**A search over strain along [100] under uniaxial stress for a target minimum direct gap in B8PN7 (Cm)**

Aim of this experiment: find the strain along [100] under uniaxial stress that brings the minimum direct gap of B8PN7 (Cm) to 0.730 eV (tolerance 0.010 eV). Method: PBE, as implemented in Quantum ESPRESSO. For this question, only the settings -1.6, -0.8, 0, +0.8 and +1.6 % are open to us in the runs.

We begin with 0 %, which yields 0.830 eV.

Too high. To learn the direction, we make a second run at +1.6 %, which yields 0.694 eV.

At 0 % and +1.6 % we are on opposite sides of the target, so +0.8 %, which lies between them, comes next. It yields 0.764 eV.

The target of 0.730 eV is enclosed by the results for +0.8 % and +1.6 %, two neighbouring settings, but the tolerance is met by neither. The nearer result belongs to +0.8 % and is 0.764 eV. If one joins the two results by a straight line, it crosses the target at about +1.19 %.